Among 11 crystals of space group P-6m2, the aim is to find one with a mean nearest-neighbour distance of 2.480 Å, within 0.030 Å, by calculating the mean nearest-neighbour distance with PBE+D3(BJ) in VASP 6.6.1 for one candidate after another. The table below lists the mean atomic mass, already known, for each candidate.

\begin{tabular}{lr}
\hline
candidate & mean atomic mass (u) \\
\hline
Ga2TeSe & 86.50 \\
VSbAs2Br2 & 80.39 \\
VSbAs2Cl2 & 65.57 \\
TaW3Se4S4 & 98.05 \\
VSbAs2I2 & 96.06 \\
TiSeS & 52.97 \\
B5SbN6 & 21.65 \\
AlB5As6 & 44.21 \\
AlIn2N3 & 49.77 \\
TaSbSe2S2 & 87.46 \\
ReWSe4 & 114.32 \\
\hline
\end{tabular}

Among crystals of space group P-6m2, a higher mean atomic mass has mostly gone with a larger mean nearest-neighbour distance in earlier results, and this guides the search.

First comes VSbAs2Cl2, with a mean nearest-neighbour distance of 2.673 Å.

That is too high, so a crystal with a lower mean atomic mass comes next: AlIn2N3, whose mean atomic mass is 49.77 u. It gives 1.995 Å.

Linear estimation from the last two results suggests a mean atomic mass of about 61.07 u. Nearest among those left is TiSeS, with 52.97 u, which gives 2.479 Å.

The crystal thus meets the target within the tolerance, and the search ended.